**Finding the biaxial strain in the (001) plane that gives TiO2 (I4_1/amd) its target in-plane stress**

At which biaxial strain in the (001) plane does the in-plane stress of TiO2 (I4_1/amd) hit 5.4 GPa, within 1.0 GPa? We find out by running Buckingham calculations in LAMMPS. For this study, runs are limited to -2.4, -1.2, +1.2 and +2.4 %, with nothing in between.

Starting point: +2.4 %, which gives 9.3 GPa. So far the result is too high. We know that more stretching needs more tensile stress, so that points to −1.2 % as the next setting. It gives −5.3 GPa. The straight line through the two most recent runs hits the target around +1.4 %. At +1.2 %, the nearest available setting, we get 4.9 GPa. Close enough to the target of 5.4 GPa, so we are done after three runs.